Here we search for the pressure that brings the mean nearest-neighbour distance of Al2In2Sb3As (Imm2) to 2.745 Å, to within 0.001 Å. Each trial is a calculation with PBE in the unnamed code. Only 0, 0.5, 1 and 2 GPa are available as settings for the runs, and any answer must be chosen from among them.

A first run at 0 GPa gives us 2.769 Å. With a value that is too high, we can use what physics tells us to pick the next setting. In this case pressure usually brings the atoms closer together, which points toward 0.5 GPa, and that setting gives 2.762 Å.

If we draw a straight line through the two most recent results, it meets the target near 1.71 GPa. We therefore run at 2 GPa, the closest available setting, and get 2.745 Å. The result lies within the tolerance, which means the search is finished. Reaching 2.745 Å took three runs.